For Ti2TaPd3Ge3 (Amm2), the share of Pd replaced by Ni is sought at which the mean nearest-neighbour distance comes to 2.472 Å (within 0.002 Å). Calculations with PET-OMat-S in UPET 0.3.1 were used for this. Runs can only be performed at the following settings: 0, 33.3, 66.7 and 100 %.

The first run, at 0 %, gives 2.573 Å. 33.3 % was taken next, giving 2.502 Å. This follows because the first run, made at an extreme setting, was too high, so only settings on one side were left. The direction was correct but the step was too short. At 100 %, further along, 2.472 Å is obtained. The result is close enough to the target of 2.472 Å, and three runs were needed in total.

A summary of all runs, in the order of execution, is given here.

| share replaced (%) | mean nearest-neighbour distance (Å) |
|---|---|
| 0 | 2.573 |
| 33.3 | 2.502 |
| 100 | 2.472 |